The maximum zone-centre phonon frequency without LO shift of 9 crystals of space group P3m1 is to be calculated with PBE+D3 in CP2K, one candidate at a time, until one meets 430 cm⁻¹ within 8 cm⁻¹. The candidates and their bulk moduli, known from earlier calculations, are listed below.

```
candidate  bulk modulus (GPa)
Hg3Te2S                    42
CdZnS2                     66
LuBiO3                    129
HgCdSe2                    49
AlIn2AsP2                  64
SiPb3                      28
AlTlAsP                    58
Al3As2P                    74
Al3AsP2                    79
```

Previous results for crystals of space group P3m1 suggest that their maximum zone-centre phonon frequency without LO shift mostly rises with the bulk modulus, being higher where the bulk modulus is higher. This relation guided which candidates were tried.

Starting with LuBiO3, the calculated maximum zone-centre phonon frequency without LO shift is 470 cm⁻¹.

Since the result lies above the target, we turn to a crystal with a lower bulk modulus, namely Al3AsP2 (79 GPa), which yields 437 cm⁻¹.

Its value matches the target of 430 cm⁻¹ within the tolerance, so this crystal is the one the search was looking for.